We have 10 crystals of three elements and want the one whose bulk modulus is 217.8 GPa, give or take 8.0 GPa. Each candidate is calculated separately with r2SCAN+rVV10 in the unnamed code.

The mean nearest-neighbour distance of every candidate is available from previous calculations, listed below.

```
candidate  structure  mean nearest-neighbour distance (Å)
Sc3GaN4         Pmmm                                 2.19
YIn2N3         P-3m1                                 2.36
ZrPtSe4         P2/m                                 2.57
YGa2N3         P-3m1                                 2.20
SiSnS4         P-4m2                                 2.29
MnNiO3           R-3                                 1.89
Ti4CN3         Pm-3m                                 2.12
W4Te5S3           Cm                                 2.54
Ga2SeS         P-3m1                                 2.39
GePb3Se4          Pm                                 2.70
```

For crystals of three elements, previous results suggest that the mean nearest-neighbour distance and the bulk modulus tend to move in opposite directions. So a candidate with a larger mean nearest-neighbour distance is likely to have a lower bulk modulus.

First up is W4Te5S3, with a bulk modulus of 44.0 GPa. Too low. A smaller mean nearest-neighbour distance should help, so Ti4CN3 is next, with a mean nearest-neighbour distance of 2.12 Å, and it gives 294.7 GPa. A straight line through the last two results puts the target at a mean nearest-neighbour distance of about 2.25 Å. Of the remaining candidates, SiSnS4 comes nearest (2.29 Å), and it gives 32.5 GPa. Drawing a straight line through the last two points, the target sits near a mean nearest-neighbour distance of 2.17 Å. The closest remaining crystal is Sc3GaN4, at 2.19 Å, which gives 218.7 GPa. So this crystal is the one, found after four runs.